We search 13 crystals that contain hydrogen for a minimum direct gap of 3.80 eV, with a tolerance of 0.20 eV, calculating one candidate at a time with HSE06 in VASP 6.6.1. The crystal structures had been relaxed with PBE+D3(BJ) before these calculations were carried out. The mean atomic mass needs no calculation, as it is known for all candidates. It is shown in the table below.

| candidate | mean atomic mass (u) |
|---|---|
| CdH2O2 (P-3m1) | 29.28 |
| AuBiH4O4 (P2/m) | 47.40 |
| KCuH2O2 (C2) | 22.78 |
| MgZnH4O4 (C2/m) | 15.77 |
| NaBH4O4 (P2_1/c) | 10.18 |
| CdH2O2 (P3m1) | 29.28 |
| CuHClF (R3m) | 29.75 |
| ZrSb2H2O6 (P-3m1) | 39.34 |
| AuHO (Aem2) | 71.33 |
| Ga3P3H2 (R3m) | 38.01 |
| KLiH2O2 (C2) | 13.34 |
| MgH2O2 (P-3m1) | 11.66 |
| Mg3H4Se5 (P-3m1) | 39.32 |

In earlier results for crystals that contain hydrogen, crystals with a higher mean atomic mass have usually had a smaller minimum direct gap. The search makes use of this trend.

We start with KCuH2O2. Its minimum direct gap is calculated to be 4.46 eV. The result is above the target, so we move to a crystal with a higher mean atomic mass. We choose CuHClF (29.75 u), which gives 2.94 eV. Too low. A lower mean atomic mass should help, so CdH2O2 (P-3m1) is next, with a mean atomic mass of 29.28 u. It gives 3.75 eV. This is the crystal we were looking for, so the search stops here.